**Search over biaxial strain in the (0001) plane for a chosen basal-plane phonon-limited resistivity at 300 K of Ru (hcp)**

r2SCAN calculations in the unnamed plane-wave code are used to find the biaxial strain in the (0001) plane at which Ru (hcp) has a basal-plane phonon-limited resistivity at 300 K of 6.1 μΩ cm, to within 0.1 μΩ cm. Only the settings -3, -2, -1 and 0 % are open for runs.

Run 1 at -1 % yields 6.6 μΩ cm.

Above target. To find the direction, a second run at 0 %: 7.2 μΩ cm.

From a linear estimate, the target lies at about -1.8 %. Running the nearest setting, -2 %: 6.1 μΩ cm.

That is near enough to 6.1 μΩ cm, so the search ends after three runs.